Screening crystals that contain hafnium for a target mean nearest-neighbour distance

We searched among 11 crystals that contain hafnium for one with a mean nearest-neighbour distance of 2.178 Å, within 0.008 Å, calculating the mean nearest-neighbour distance with PET-MAD-S 1.6 in UPET 0.3.1 for one candidate at a time. As a guide to the search, the table below lists the mean atomic mass of each candidate, which is already known.

| candidate | structure | mean atomic mass (u) |
|---|---|---|
| Hf2NbWO8 | P1 | 63.48 |
| SrHfO3 | cubic perovskite | 62.82 |
| Hf3N2 | R3m | 112.70 |
| Hf4WC5 | Immm | 95.79 |
| Hf2Pb2P3Cl3 | P-6m2 | 97.07 |
| Hf2SeSF4 | P4/mmm | 68.00 |
| ZrHfN2 | P-3m1 | 74.43 |
| HfGeO4 | P2/c | 52.52 |
| HfTiC2 | P4/nmm | 62.59 |
| HfSnPb2O6 | P4/mmm | 80.76 |
| KScHf2O6 | Amm2 | 53.70 |

Earlier results for crystals that contain hafnium link a higher mean atomic mass to a larger mean nearest-neighbour distance in most cases, and this tendency served as a guide in choosing among them.

The search started with Hf4WC5, whose mean nearest-neighbour distance comes out as 2.262 Å.

The value exceeds the target, and we therefore selected HfSnPb2O6, whose mean atomic mass of 80.76 u is lower. Its calculation gives 2.210 Å.

A straight line through the last two results puts the target at a mean atomic mass of about 71.51 u. Of those left, ZrHfN2 comes nearest (74.43 u), and it gives 2.262 Å.

The value for ZrHfN2 departs further from the target, against the expected trend, so the mean atomic mass evidently does not determine the outcome on its own. We nevertheless continued the search. As the value lies above the target, the search continued with Hf2NbWO8, which has a lower mean atomic mass of 63.48 u and gives 2.052 Å.

A straight line through the last two results puts the target at a mean atomic mass of about 70.05 u. Of the candidates left, Hf2SeSF4 comes nearest, with 68.00 u. It gives 2.174 Å.

Its value matches the target of 2.178 Å within the tolerance, so this is the crystal that was sought.